Search over biaxial strain in the (001) plane for a chosen mean nearest-neighbour distance of ZrTiPb2O6 (P4mm)

Search over biaxial strain in the (001) plane for ZrTiPb2O6 (P4mm): the mean nearest-neighbour distance should come to 2.0529 Å within 0.0020 Å. Calculations: r2SCAN+rVV10, the unnamed code. Runs are limited to -2.4, -1.2, 0, +1.2 and +2.4 %.

At 0 % the calculation gives 2.0641 Å. The last result is too high, and stretching a crystal usually moves its atoms apart. The next run therefore uses -2.4 % and gives 2.0444 Å. On a straight line through the last two runs, the target falls at about -1.4 %. The run at -1.2 %, closest to that, gives 2.0539 Å. This is within the tolerance, so the search ends.